The target is an ionisation energy of 5.60 eV, within 0.04 eV, among 11 films that contain lead. The ionisation energy is obtained for one candidate at a time from r2SCAN calculations in VASP 6.6.1.

The table below gives, for each candidate, the band gap from earlier calculations.

```
candidate          crystal structure    film  band gap (eV)
CdPbSeS(10-10)                P6_3mc   7.1 Å          1.970
MgPbSe2(11-20)                  R-3m   4.1 Å          2.675
MgPbSeS(11-20)                 P-6m2   3.9 Å          2.432
PbHBrO(100)                     Pnma  10.9 Å          3.271
Cd2Pb3Se5(010)                  C2/m   6.0 Å          1.515
PbSbS2Br(100)                   C2/m  20.5 Å          0.901
Cd4PbS5(010)                    C2/m   7.8 Å          1.177
RbPb2AsBr2(11-20)              P-6m2   8.6 Å          1.036
CdPb4Te5(110)                   I4/m  21.2 Å          0.695
Pb4TeSeS2(100)                  C2/m  14.1 Å          1.448
MgPb2Te2Se(110)                 I4mm  12.6 Å          0.922
```

Among films that contain lead, a larger band gap has mostly gone with a higher ionisation energy in earlier results, and the search makes use of this.

The first candidate is CdPbSeS(10-10), whose ionisation energy comes out as 5.52 eV. This is too low, so a crystal with a larger band gap is taken next: MgPbSeS(11-20), whose band gap is 2.432 eV. It gives 5.60 eV. The result matches the target of 5.60 eV, so this is the crystal that was looked for.